I looked for the biaxial strain in the (0001) plane that gives Ga3InSe4 (P3m1) a minimum direct gap of 0.62 eV, allowing 0.02 eV either way. The calculations use PBEsol+D3 in GPAW 26.7.0. The available runs cover -1.5, -1, -0.5 and 0 % and nothing in between.

The first run, at 0 %, gives 0.52 eV.

My first run used a setting at one end of the available range, and the value came out too low. That left only the settings on one side. I ran -1 % next, and it gave 0.75 eV.

By a linear estimate from the last two runs, the target lies near -0.43 %. I run the closest available setting, -0.5 %, and get 0.63 eV.

This result meets the target within the tolerance, and three runs were enough.